Among 13 crystals of space group C2/m, one with a density of 3.505 g/cm³, within 0.300 g/cm³, is to be found. Candidates are calculated one by one with PBE in VASP 6.6.1. For each candidate, the mean atomic mass is known in advance. It is listed here.

```
candidate	mean atomic mass (u)
KAu3S2	116
CuCrO2	37
NaZr2CoH11	18
Al2Ga2SiO8	27
MgBiSbSe4	96
Hf4CoCu	139
TiV2CrO8	27
TaNbC2	74
Sr2Zr2GaIr4	133
Sn6Se5S	95
MgZnO2	30
CaHfAu8Sb4	163
FeCo	57
```

We can be guided by a trend seen before in crystals of space group C2/m: those with a higher mean atomic mass mostly have a higher density. For the first candidate, CuCrO2, we obtain a density of 5.531 g/cm³. Since the value is too high, we look for a lower mean atomic mass. Al2Ga2SiO8, at 27 u, gives 4.370 g/cm³. The linear estimate from the last two results is a mean atomic mass of about 20 u. We take NaZr2CoH11, whose mean atomic mass of 18 u is nearest, and obtain 3.382 g/cm³. That matches the target of 3.505 g/cm³, and the search is complete.